The aim of this search is the thickness of a film with (001) faces that brings the electron affinity of GeO2 (P4_12_12) to 5.372 eV within 0.004 eV. All runs use PBEsol in GPAW. Before these calculations, the structures had been relaxed with r2SCAN. My runs are restricted to 5.4, 7.2, 9 and 10.8 Å.

I started at 5.4 Å, which gives 5.362 eV. First run: extreme setting, value too low. Remaining settings lie on one side. Run at 9 Å gives 5.436 eV. The runs at 5.4 Å and 9 Å lie on either side of the target. At 7.2 Å, between the two, I get 5.371 eV. Since this is within the tolerance, no further runs were needed.